Search over pressure for a target lattice parameter a in MgCd2S3 (P6_3mc)

Sought here is the pressure that gives MgCd2S3 (P6_3mc) a lattice parameter a of 4.0772 Å within 0.0060 Å. The values come from LDA in CP2K 2026.2. Runs are possible only at 0, 1.5, 3, 4.5 and 6 GPa.

With 4.5 GPa as the starting point, the value is 3.9901 Å. Next is 3 GPa, chosen because pressure usually shortens the lattice parameters and the value so far is too low. It gives 4.0177 Å. Drawing a straight line through the last two points puts the target near -0.2 GPa, so 0 GPa comes next and gives 4.0797 Å. This falls within the tolerance, so the search for 4.0772 Å ends with three runs.